The search covers 11 crystals that contain gallium. Its aim is a Young's modulus of 254.6 GPa, within 7.0 GPa. Each step is one calculation with r2SCAN+rVV10 in VASP.

Earlier calculations provide the mean nearest-neighbour distance for all candidates. The table gives them.

```
candidate	structure	mean nearest-neighbour distance (Å)
ScGa3	Cu3Au type	2.870
BaGaO2F	P4/mmm	2.147
Lu2MgGa	Heusler	3.070
Ba2ScGaO4F2	I4/mmm	2.171
Ga3P2N	P3m1	2.153
GaB5N6	P-62m	1.487
Ga5BN6	P-62m	1.715
YAlGa2N4	P2/m	2.095
AlGaTl2Se4	I-42m	2.613
AlGaSbP	Pmm2	2.461
GaP	P-6m2	2.245
```

Earlier results for crystals that contain gallium show a trend. Those with a larger mean nearest-neighbour distance mostly have a lower Young's modulus. This guides the choice of candidate.

The search starts with YAlGa2N4. The result is 279.7 GPa. The target is lower. Hence GaP is tried, whose mean nearest-neighbour distance is larger at 2.245 Å. Its value is 66.9 GPa. The linear estimate from the last two results is a mean nearest-neighbour distance of roughly 2.113 Å. BaGaO2F, with 2.147 Å, is the closest of those left, and its result is 222.8 GPa. The search ends without a match. The results so far and the rule that guided the search place the wanted mean nearest-neighbour distance between 2.095 Å and 2.147 Å. No untried candidate has a mean nearest-neighbour distance in that range. The closest result was that of YAlGa2N4, at 279.7 GPa.